To find the biaxial strain in the (001) plane at which the band gap of NaF (rock salt) comes to 5.99 eV within 0.01 eV, we ran PBEsol calculations in SIESTA. Only the settings -1.6, -0.8, 0, +0.8 and +1.6 % were available for the runs.

At +0.8 %, the first calculation gave 6.05 eV. Too high. With only one point the direction was unclear, so we ran a second calculation at -0.8 %, which gave 6.19 eV.

The last two runs, joined by a straight line, pointed to about +1.49 %. The next run was at +1.6 %, the nearest available setting, and gave 5.99 eV. It lay within the tolerance, and the search stopped there.